Searching among crystals that contain magnesium for a target mean nearest-neighbour distance

Using PBEsol0 in VASP, we calculate the mean nearest-neighbour distance of 9 crystals that contain magnesium one at a time until one comes to 2.444 Å, within 0.010 Å.

We already have the mean atomic mass for all candidates. These values are listed here.

```
candidate	mean atomic mass (u)
Mg3CdS4 (P-43m)	39.2
MgO (rock salt)	20.2
MgSiAs2 (I-42d)	50.6
Mg2ZnO3 (I4/mmm)	27.0
MgCdS2 (P-4m2)	50.2
MgZnO2 (P4/mmm)	30.4
MgS (zinc blende)	28.2
MgCd3S4 (P-43m)	61.2
Mg2CdO3 (I4/mmm)	34.8
```

Among crystals that contain magnesium, a higher mean atomic mass has mostly gone together with a larger mean nearest-neighbour distance in earlier results, and we use this to choose.

Our first choice is MgO. Its mean nearest-neighbour distance is 2.087 Å. To bring the value up, we pick MgCdS2, whose mean atomic mass of 50.2 u is higher. This yields 2.457 Å. Too high. The next candidate, Mg2CdO3, has a lower mean atomic mass (34.8 u) and gives 2.091 Å. The value is below the target, so we turn to a crystal with a higher mean atomic mass. For Mg3CdS4, at 39.2 u, the result is 2.446 Å. This is the crystal we were looking for, and the search ends here.